Which of 13 crystals that contain tin has a formation energy of -3.033 eV/atom within 0.060 eV/atom? Candidates are calculated one after the other with PBEsol in VASP. Candidates and their known mean atomic masses:

| candidate | structure | mean atomic mass (u) |
|---|---|---|
| CdSn4S5 | I4/mmm | 75 |
| MgZnCdSnO4 | Pmmm | 48 |
| VSn2 | Fddd | 96 |
| MnIn2SnTe4 | I-42m | 114 |
| ZnSnN2 | Pna2_1 | 53 |
| SiSnPb2Sb4 | I-4 | 131 |
| CoAg2SnS4 | I-42m | 65 |
| Li6Si2SnF18 | P3 | 21 |
| InAuSn2 | P4/mmm | 137 |
| Na2CdSnSe3S | Cm | 68 |
| Ta3Nb3Sn2 | Pmm2 | 132 |
| Au2SnSe3 | Imm2 | 125 |
| CoAg2Sn | Pm | 98 |

For crystals that contain tin, earlier results indicate that a higher mean atomic mass mostly goes with a higher formation energy. The next candidate is chosen on this basis.

Starting with Au2SnSe3, the result is -0.067 eV/atom. The result exceeds the target. The next candidate has a lower mean atomic mass: MgZnCdSnO4 (48 u), which gives -1.372 eV/atom. Since the value is above the target, Li6Si2SnF18 is chosen next for its lower mean atomic mass of 21 u. It yields -3.025 eV/atom. The result matches the target, which identifies this crystal as the one sought and ends the search.